Target density of states near the Fermi level for CeIr5 (P6/mmm): a search over pressure

At which pressure does the density of states near the Fermi level of CeIr5 (P6/mmm) come to 1.23 states/eV per atom, within 0.01 states/eV per atom? Calculations with PBEsol, run in CP2K, are used to settle this. A prior relaxation with r2SCAN provided the crystal structures on which these calculations are based. The available settings are 0, 5, 10, 15 and 20 GPa, and runs at any other setting are not possible.

Starting at 0 GPa, the workflow obtains 1.33 states/eV per atom. With the starting setting at the edge of what is available and its result above the target, the search can only proceed in one direction. It moves to 10 GPa, where the calculation returns 1.28 states/eV per atom. The linear estimate from the last two runs is about 20.0 GPa. Taking the nearest available setting, 20 GPa, the calculation gives 1.23 states/eV per atom. Since the result falls inside the tolerance, the search is complete after three runs.